The task was to set the share of In replaced by Al so that GaIn2As3 (Imm2) had a density of 4.1 g/cm³, within 0.1 g/cm³. Calculations with PET-OMat-S in UPET 0.3.1 answered it. We could run the calculations at 0, 25, 50, 75 and 100 % and at no other settings.

The search began at 75 %, which gave 4.4 g/cm³. The value lay above the target. One run could not tell us which way to move. At 50 %, we got 4.7 g/cm³.

The last step went the wrong way. We crossed to the other side, to 100 %. It gave 4.1 g/cm³. That met the tolerance. The search was over after three runs.

The runs were as follows, in order.

```
share replaced (%)  density (g/cm³)
75                              4.4
50                              4.7
100                             4.1
```